Transverse strain of Ba3Ti2SnO9 (P4/mmm) as a function of strain along [001] under uniaxial stress

At what strain along [001] under uniaxial stress does the transverse strain of Ba3Ti2SnO9 (P4/mmm) come to 0.444 %, within 0.040 %? To answer this, we carried out PET-OMat-S calculations with UPET. The setting can take only the values -1.6, -0.8, +0.8 and +1.6 %, and no other values were available for the calculations.

At +1.6 %, the first calculation yields -0.407 %. At this point the value is too low. It is known that a crystal that is stretched in one direction usually shrinks across it. Following this, we chose +0.8 %, which gives -0.206 %.

The linear estimate based on the last two runs is about -1.79 %. At -1.6 %, the nearest setting available, the result is 0.443 %. With this, the target of 0.444 % is met within the tolerance, and the search is finished after three runs.